## Finding the strain along [001] under uniaxial stress that gives LaAlO3 (cubic perovskite) a desired volume per atom

Suppose we need the volume per atom of LaAlO3 (cubic perovskite) to be 10.59 Å³, within 0.01 Å³. Calculations with PBEsol in the unnamed plane-wave code tell us which strain along [001] under uniaxial stress achieves this. Calculations are available only at the following settings: -3, -2, -1 and 0 %.

The search opens with a run at 0 %, which gives 10.73 Å³. The value so far is too high. Since stretching a crystal usually gives it more volume, the next setting to try is −1 %, which gives 10.68 Å³. Drawing a straight line through the two most recent results, the target lies at roughly −2.8 %. At the nearest setting, −3 %, the result is 10.59 Å³. Since this agrees with 10.59 Å³ within the tolerance, the search is complete after three runs.